# Searching among crystals that contain selenium for a given minimum direct gap

The goal is a minimum direct gap of 1.194 eV, to within 0.070 eV, among 11 crystals that contain selenium. Candidates are calculated one after another with GLLB-SC in GPAW 26.7.0. Relaxation of the structures had been done earlier, with r2SCAN+D3(BJ).

The mean atomic mass of each candidate is already known:

| candidate | mean atomic mass (u) |
|---|---|
| HgSnSe2 (R3m) | 119 |
| WSeS (P-6m2) | 98 |
| Sb4Te5Se (C2/m) | 120 |
| HfPtSe2S2 (Pm) | 99 |
| W2Se3S (C2/m) | 106 |
| WMoSe3S (P2_1/m) | 91 |
| GaSe (P-6m2) | 74 |
| Ga2SeS (P3m1) | 63 |
| Al2Ga2Se3S (P3m1) | 58 |
| Sn3Se2S4 (P-1) | 71 |
| SiSe2 (Ibam) | 62 |

Earlier results for crystals that contain selenium show that those with a higher mean atomic mass mostly have a smaller minimum direct gap. This guides the choice of candidates.

1. The first candidate is Sb4Te5Se, with a minimum direct gap of 0.184 eV.
2. The result is below the target. We move to a lower mean atomic mass and take WMoSe3S (91 u), which gives 1.738 eV.
3. The linear estimate is a mean atomic mass of about 101 u. Of the remaining candidates, HfPtSe2S2 comes closest with 99 u, and it gives 1.257 eV.

This is the crystal that was looked for. Total: three runs.